At which biaxial strain in its plane does the band gap of GeSnSe4 (single layer) come to 0.793 eV, to within 0.010 eV? This question is addressed through GLLB-SC calculations carried out in GPAW. The structures used here were relaxed beforehand with LDA. Runs are possible at 0, +0.8, +1.6 and +2.4 % and at no other settings.

The initial run was made at +2.4 % and produced 0.879 eV. The first run used the setting at one end of the range, and its value came out too high. That leaves only the settings on one side, so +1.6 % is tried next. It gives 0.823 eV.

A straight line through the last two runs reaches the target at about +1.17 %. The nearest available setting is +0.8 %, which gave 0.757 eV. Between the neighbouring settings +0.8 % and +1.6 % the result passes the target of 0.793 eV, yet neither setting lies within the tolerance. The nearest result is that of +1.6 %, namely 0.823 eV. Interpolating linearly, the target would be reached at roughly +1.24 %.

For reference, all runs reported so far are summarised in the table below, in order of execution.

```json
[
  {"strain (%)": 2.4, "band gap (eV)": 0.879},
  {"strain (%)": 1.6, "band gap (eV)": 0.823},
  {"strain (%)": 0.8, "band gap (eV)": 0.757}
]
```